We searched 11 crystals that contain palladium for a density of states near the Fermi level of 0.89 states/eV per atom within 0.03 states/eV per atom, running PBE+D3(BJ) in VASP 6.6.1 on one candidate at a time. The mean nearest-neighbour distance of each candidate was known from earlier calculations:

```
candidate	mean nearest-neighbour distance (Å)
AlPd3Bi2I2 (I-4m2)	2.8337
Ti2AlPd3I2 (I-4m2)	2.7284
PdS2 (CdI2 type)	2.3969
Ta2PdSe6 (C2/m)	2.5316
PdBi2 (C2/m)	2.8483
Nb2PdSe3S3 (Cm)	2.4593
AlPd4RuI2 (I4/mmm)	2.7068
HfPd2Te4Se2 (P3m1)	2.6895
Y2AlPd3I2 (I-4m2)	2.8262
TiAlPd4I2 (Imm2)	2.6489
Nb2PdS3O3 (Cm)	2.1629
```

In earlier results for crystals that contain palladium, the density of states near the Fermi level was mostly higher when the mean nearest-neighbour distance was larger. The candidates were chosen with this in mind.

For the first candidate, Nb2PdS3O3, the density of states near the Fermi level came out as 0.13 states/eV per atom.

The value fell short of the target, so we moved to a larger mean nearest-neighbour distance and took Ti2AlPd3I2 (2.7284 Å), which gave 0.88 states/eV per atom.

This crystal was the one sought, which ended the search.